Searching films with (11-20) faces for a given surface energy

The aim is to find, among 13 films with (11-20) faces, one with a surface energy of 1.367 J/m² (tolerance 0.060 J/m²). Each candidate is calculated in turn with PBEsol in Quantum ESPRESSO.

Known mean nearest-neighbour distances from earlier calculations, per candidate:

```
candidate         crystal structure   film  mean nearest-neighbour distance (Å)
AlGaO3(11-20)                   R-3  9.8 Å                                 1.85
WO3(11-20)                   P6/mmm  4.9 Å                                 1.82
InAlN2(11-20)                   R3m  9.9 Å                                 1.92
ZnHgSe2(11-20)                 P3m1  6.2 Å                                 2.45
Ag2F(11-20)               CdI2 type  7.4 Å                                 2.42
AlIn2Sb3(11-20)                P3m1  4.5 Å                                 2.70
AlInCdO4(11-20)                 R3m  8.3 Å                                 1.97
AlBPN(11-20)                   P3m1  6.3 Å                                 1.69
ScInO3(11-20)                   R3c  5.4 Å                                 2.02
ZnCdO2(11-20)                  P3m1  5.1 Å                                 1.96
MgPbSeS(11-20)                  R3m  8.0 Å                                 2.55
NaRhO2(11-20)                  R-3m  6.2 Å                                 2.08
MgTiIn2N4(11-20)              P-6m2  3.5 Å                                 1.97
```

In films with (11-20) faces, the mean nearest-neighbour distance and surface energy have mostly moved in opposite directions in earlier results: a larger mean nearest-neighbour distance, a lower surface energy. That is used to pick the next candidate. First candidate: InAlN2(11-20), with a surface energy of 1.537 J/m². Too high. Moving to a larger mean nearest-neighbour distance, I ran ScInO3(11-20) (mean nearest-neighbour distance 2.02 Å) and got 1.381 J/m². Within tolerance: ScInO3(11-20) gives 1.381 J/m². Total: two runs.